# The pressure required for a prescribed lattice parameter a in SnC (zinc blende)

Using UPET at the PET-OMat-S level, I search for the pressure that brings the lattice parameter a of SnC (zinc blende) to 4.9619 Å, with a tolerance of 0.0080 Å. Only the settings 0, 4, 8 and 12 GPa could be computed, so the answer has to be chosen from among them.

I begin at 0 GPa, where I find 5.0818 Å. At this point my result was too high. It is known that pressure usually shortens the lattice parameters, so the next setting I chose was 4 GPa, and it yielded 5.0294 Å. From a linear estimate based on the last two runs, I expect the target near 9.2 GPa. I run the closest available setting, 8 GPa, and obtain 4.9846 Å. The last step helped but did not go far enough. A run further on, at 12 GPa, yields 4.9455 Å. I could not find a setting that reaches 4.9619 Å within the tolerance. The neighbouring settings 8 GPa and 12 GPa bracket the target, yet both miss it. I report 12 GPa as the closest, at 4.9455 Å, and a straight line between the two results crosses the target at roughly 10.3 GPa.

The table below lists all runs described above, in the order in which I performed them.

```
pressure (GPa)	a (Å)
0	5.0818
4	5.0294
8	4.9846
12	4.9455
```